**Finding the pressure that gives Sn2Se6C (C222) a chosen density**

We want to find the pressure at which Sn2Se6C (C222) has a density of 4.58 g/cm³, give or take 0.03 g/cm³. To find it, we run PET-OMat-S+D3(BJ) calculations in UPET. The available settings are limited to 0, 1.5, 3 and 4.5 GPa.

We start at 0 GPa and get 3.98 g/cm³. Our current value is too low, and pressure raises the density. The search therefore moves to 3 GPa, which gives 4.42 g/cm³. A straight line through the last two runs reaches the target at about 4.1 GPa. The nearest setting available is 4.5 GPa, which gives 4.59 g/cm³. The result falls within the tolerance, so the search is finished after three runs.